Searching among crystals of two elements for a crystal with a target band gap

This experiment searches 11 crystals of two elements for a band gap of 2.33 eV, allowing 0.10 eV either way. Each candidate is calculated separately with HSE06+D3(BJ), using the unnamed plane-wave code.

The mean atomic mass of each candidate is already known and is listed below.

```
candidate         mean atomic mass (u)
GaS (C2/m)                          51
NiO2 (P6_3mc)                       30
PdSe2 (Pnnm)                        88
PdSe2 (Fd-3m)                       88
NbO2 (Cm)                           42
W2N3 (P6_3/mmc)                     82
C5F4 (P2_1/c)                       15
GaSe (R3m)                          74
GeS2 (P4_2/nmc)                     46
NiO2 (CdI2 type)                    30
SiS2 (CdI2 type)                    31
```

For crystals of two elements, earlier results suggest that the mean atomic mass and the band gap mostly move in opposite directions. Candidates with a higher mean atomic mass are therefore expected to have a smaller band gap. The first run is for PdSe2 (Pnnm) and gives 0.00 eV. Because the last result falls short of the target, GeS2 is taken next for its lower mean atomic mass of 46 u. Its result is 2.36 eV. That is within the tolerance, so this is the crystal the search was meant to find.